The question here is which of 10 crystals that contain germanium has a band gap of 4.91 eV, to within 0.20 eV. I calculated the band gap of the candidates one after another with r2SCANh, using VASP 6.6.1. The structures used here had been relaxed with PBE in advance.

The candidates and their known mean atomic masses are shown in the table below.

| candidate | mean atomic mass (u) |
|---|---|
| GeSnO3 (Amm2) | 47.87 |
| GeO2 (P4_2/mnm) | 34.88 |
| Si3Ge (P-3m1) | 39.22 |
| GeO2 (P4_12_12) | 34.88 |
| GeSe4C (Cc) | 66.75 |
| MgGeO3 (R-3) | 28.99 |
| SiGe3O8 (P3) | 31.16 |
| LuScSiGeO7 (P1) | 39.33 |
| Mg2TiGeO6 (R3) | 26.51 |
| Si3GeO8 (P3) | 23.74 |

For crystals that contain germanium, previous results indicate that the band gap is mostly smaller when the mean atomic mass is higher. This guided my selection.

1. I started the search with GeSe4C, whose band gap came out as 2.02 eV.
2. The value falls short of the target. I therefore chose a candidate with a lower mean atomic mass, namely GeSnO3 (47.87 u), and obtained 2.20 eV.
3. Since the result is below the target, the next candidate was MgGeO3, with a lower mean atomic mass of 28.99 u. This gave 5.24 eV.
4. A straight line through the last two results puts the target at a mean atomic mass of about 31.04 u. Of the remaining candidates, SiGe3O8 comes closest, at 31.16 u, and it gave 4.85 eV.

This agrees with 4.91 eV within the tolerance, so no further candidates needed to be examined.